For ScB2 (P6/mmm), the task is to find the strain along [1-100] under uniaxial stress at which the mean nearest-neighbour distance comes to 2.016 Å, give or take 0.001 Å. The runs were done with PBEsol in GPAW 26.7.0. One thing to be aware of is that the setting cannot be varied freely. Runs are possible at -1.5, -1, -0.5 and 0 % and at no other values.

At 0 %, the starting point, the result is 2.038 Å.

The current result is too high, and stretching a crystal usually moves its atoms apart. Putting those two together, the next setting to try was -0.5 %. It gave 2.031 Å.

The last two points, joined by a straight line, hit the target at about -1.57 %. The nearest setting to that is -1.5 %, which comes out at 2.015 Å.

The run at -1.5 % gives 2.015 Å, which is within the tolerance. That makes three runs altogether.